# Dependence of the transverse strain of Y2ScAlO6 (R-3) on strain along [0001] under uniaxial stress

A search was made for the strain along [0001] under uniaxial stress that brought the transverse strain of Y2ScAlO6 (R-3) to -0.11 %, within 0.02 %, using calculations with LDA in CP2K 2026.2. Runs were possible only at the following settings: -1.6, -0.8, +0.8 and +1.6 %.

The first run, at -1.6 %, gave 0.23 %.

The current value was too high, and because a crystal that is stretched in one direction usually shrinks across it, the search turned to the side this implied. At +0.8 % the result was -0.10 %.

This value satisfied the tolerance set for the target, and the search finished after two runs in total.